### Screening crystals of space group I4/mmm for a target volume per atom

The goal is a volume per atom of 22.4 Å³, within 1.0 Å³. We test 12 crystals of space group I4/mmm one by one, using PBE in VASP.

The table lists the mean atomic mass of each candidate, which is already known.

```
candidate  mean atomic mass (u)
Co2Te                        82
ZrB3                         31
Ti2Re2Pb                    135
TaC5                         40
In3Sb                       117
BP4                          27
Y3S                          75
SrPb2                       167
Sn3H                         89
PbAs3                       108
Au7Pt9                      196
CdTe6                       125
```

The choice follows a trend from earlier results for crystals of space group I4/mmm: where the mean atomic mass is higher, the volume per atom is mostly larger. We start with CdTe6. It gives 44.9 Å³. Since the value is too high, we try BP4. Its mean atomic mass of 27 u is lower. The result is 15.7 Å³. A linear estimate from the last two results points to a mean atomic mass near 49 u. The closest remaining candidate is TaC5 (40 u). Its result is 9.2 Å³. TaC5 breaks the rule of thumb. Its result lies further from the target. Other factors besides mean atomic mass matter. The search continues. Since the value is too low, we try PbAs3. Its mean atomic mass of 108 u is higher. The result is 23.0 Å³. It meets the target within the tolerance. The search ends after four runs.